### Finding the strain along [010] under uniaxial stress that gives NbVO5 (Pmn2_1) a target volume per atom

We look for the strain along [010] under uniaxial stress at which NbVO5 (Pmn2_1) has a volume per atom of 13.41 Å³, within 0.01 Å³, using PBE calculations in VASP 6.6.1. Calculations are available only at the following settings: -3, -2, -1 and 0 %.

We start at 0 % and obtain 13.50 Å³. The value so far is too high. Since stretching a crystal usually gives it more volume, the next run moves to -2 %, which gives 13.32 Å³. A straight line through the last two runs reaches the target at about -1.0 %. The nearest available setting is -1 %, which gives 13.41 Å³. With 13.41 Å³ at -1 %, the target of 13.41 Å³ is met. The search took three runs.